We look for the biaxial strain in the (10-10) plane that brings the mean nearest-neighbour distance of In4Se3S3 (R32) to 2.588 Å, allowing a tolerance of 0.003 Å. The calculations use r2SCAN in the unnamed plane-wave code. Since calculations could be done at -3.6, -2.4, -1.2 and 0 % only, the question must be answered among these values.

Starting at 0 %, we find 2.636 Å. −2.4 % is the next choice: the value is too high, and stretching a crystal usually moves its atoms apart. It yields 2.600 Å. A straight line through the last two runs reaches the target at about −3.2 %. The nearest available setting is −3.6 %, which gives 2.586 Å. This is within the tolerance, so the search ends here.